Screening crystals of space group P4mm for a given minimum direct gap

This section describes a search among 8 crystals of space group P4mm for a minimum direct gap of 3.02 eV, within a tolerance of 0.10 eV. Each candidate was calculated in turn with PBE0 as implemented in VASP. We did not relax the structures again. They had already been relaxed with PBE.

The table below lists the mean atomic mass of each candidate, which is already known.

<table>
<tr><th>candidate</th><th>mean atomic mass (u)</th></tr>
<tr><td>Mg2HfTiO6</td><td>37</td></tr>
<tr><td>Rb3K3Ag2O2</td><td>62</td></tr>
<tr><td>Ba2HfTiO6</td><td>60</td></tr>
<tr><td>Ca2ZrHfO6</td><td>45</td></tr>
<tr><td>NaBiBr2F2</td><td>72</td></tr>
<tr><td>NaBiCl2F2</td><td>57</td></tr>
<tr><td>PbTiO3</td><td>61</td></tr>
<tr><td>NaBiI2F2</td><td>87</td></tr>
</table>

Earlier results for crystals of space group P4mm show that those with a higher mean atomic mass mostly have a smaller minimum direct gap. We use this to guide the choice of candidates.

1. A first calculation for NaBiCl2F2 gives 4.58 eV.
2. This is too high, so the next candidate should have a higher mean atomic mass. We chose NaBiBr2F2, with a mean atomic mass of 72 u, which gives 3.18 eV.
3. Too high a value calls for a higher mean atomic mass. The next candidate is NaBiI2F2, at 87 u, and it gives 2.99 eV.

With this result, the crystal is identified after three runs.